### Finding a target longitudinal speed of sound among crystals of space group P-3m1

Among 16 crystals of space group P-3m1, we look for one that reaches a longitudinal speed of sound of 6.606 km/s, within 0.200 km/s, calculating each candidate with PBEsol in VASP.

The table below lists the volume per atom of every candidate, taken from earlier calculations.

```
candidate	volume per atom (Å³)
ZrHf2C3	12.384
CdPb2Se3	26.285
YbMg2Sb2	27.435
TiAl	16.401
Al3CoIr2	12.784
Cd2SnS3	21.026
Sr2CaSe3	28.331
Ba3ZrSn2O9	14.313
BaMgAg2P2O8	12.354
Sc5InN6	11.423
ScAl3Ni2	14.262
CoCu	10.866
Y2AlN3	12.294
BaSr2Hg3	31.552
HfNb2C3	11.372
NaIrS2	17.823
```

To choose among the candidates, the search uses what earlier results show for crystals of space group P-3m1, namely that a larger volume per atom mostly comes with a lower longitudinal speed of sound.

Starting with Cd2SnS3, we find a longitudinal speed of sound of 4.484 km/s. A smaller volume per atom should raise the value, so we try Y2AlN3 (12.294 Å³) and find 7.538 km/s. From a straight line through the last two results, the target corresponds to a volume per atom of about 14.959 Å³. Of the crystals left, Ba3ZrSn2O9 (14.313 Å³) fits best and returns 6.419 km/s. That matches the target of 6.606 km/s, and the search stops after three runs.